The task: find the biaxial strain in the (0001) plane at which WMo2N3 (P6_3/mmc) has a volume per atom of 9.99 Å³, to within 0.02 Å³. We compute with PET-OMat-S in UPET. The set of possible settings consists of -2.4, -1.6, -0.8 and 0 % and nothing in between.

We begin with 0 %. The result is 10.10 Å³. We know that stretching a crystal usually gives it more volume. With the current value too high, this points to -0.8 %, which yields 9.98 Å³. The result meets the target 9.99 Å³ within the tolerance, and we stop here after two runs. Between the runs, an interpolation places the exact value of 9.99 Å³ near -0.733 %.